We search 13 crystals of two elements for a band gap of 2.45 eV, within 0.20 eV, and calculate the band gap for one candidate at a time with DD-r2SCANH in VASP 6.6.1. For the geometry, we rely on a prior relaxation with r2SCAN+D3(BJ). For every candidate, the mean atomic mass is already known. The table shows these values.

```
candidate,mean atomic mass (u)
InS (R3m),73.4
BTe (R-3m),69.2
PdO2 (CdI2 type),46.1
HgSe (P3_221),139.8
GeO2 (CdI2 type),34.9
SnS2 (P6_3mc),60.9
InTe (R3m),121.2
RuO4 (C2/c),33.0
InSe (R3m),96.9
H4C5 (P2_1/c),7.1
HfS2 (CdI2 type),80.9
WS2 (P6_3/mmc),82.7
HfO2 (CdI2 type),70.2
```

For crystals of two elements, earlier results link a higher mean atomic mass to a smaller band gap in most cases, and this guides the choice.

We begin the search with InSe. Its band gap comes out as 1.43 eV. Since the last value is too low, the next candidate is HfS2, with a lower mean atomic mass of 80.9 u. We obtain 2.10 eV. A straight line through the last two results places the target at a mean atomic mass of about 72.5 u. Of the remaining candidates, InS comes closest (73.4 u), and it gives 2.06 eV. With InS, the result moves the wrong way, contrary to the rule of thumb. This shows that more than the mean atomic mass matters, so we keep searching. Because the result is too low, we move to a lower mean atomic mass and choose BTe (69.2 u). Its result is 2.13 eV. This is below the target, so we pick a crystal with a lower mean atomic mass next: SnS2, with a mean atomic mass of 60.9 u. It gives 2.36 eV. The result falls within the tolerance, so this is the crystal the search is after.